Strain along [0001] under uniaxial stress as a control of the volume per atom in ZnBeS2 (P3m1)

Using PBEsol in VASP 6.6.1, we search for the strain along [0001] under uniaxial stress at which ZnBeS2 (P3m1) has a volume per atom of 16.774 Å³, to within 0.010 Å³. Calculations are available only at 0, +1, +2 and +3 %.

A first run at +3 % returns 16.971 Å³. The value so far is too high. Since stretching a crystal usually gives it more volume, the next run used +1 %, which gave 16.778 Å³. This value falls within the tolerance, and no further runs are needed.